## Screening crystals of space group R32 for a wanted basal-plane product of resistivity and mean free path

The aim is to find which of 9 crystals of space group R32 has a basal-plane product of resistivity and mean free path of 19.24 ×10⁻¹⁶ Ω m², within 0.60 ×10⁻¹⁶ Ω m². The basal-plane product of resistivity and mean free path is calculated for one candidate at a time with PBE in VASP 6.6.1.

For each candidate, the volume per atom was already available from earlier calculations:

```
candidate,volume per atom (Å³)
VW2N3,9.82
Ni3Se2,15.32
W2MoC3,10.51
ZrBe5,11.69
Ti3S2,16.56
VMo2N3,9.69
Ni3S2,13.51
VCr2N3,8.25
V3S2,14.37
```

Earlier results for crystals of space group R32 show that those with a larger volume per atom mostly have a larger basal-plane product of resistivity and mean free path. This was used to guide the choice of the next candidate.

ZrBe5 is calculated first, with a result of 16.30 ×10⁻¹⁶ Ω m². The value lies below the target. The next candidate, Ni3S2, has a larger volume per atom of 13.51 Å³ and gives 19.66 ×10⁻¹⁶ Ω m². The result matches the target of 19.24 ×10⁻¹⁶ Ω m² within the tolerance, so this crystal is the one sought.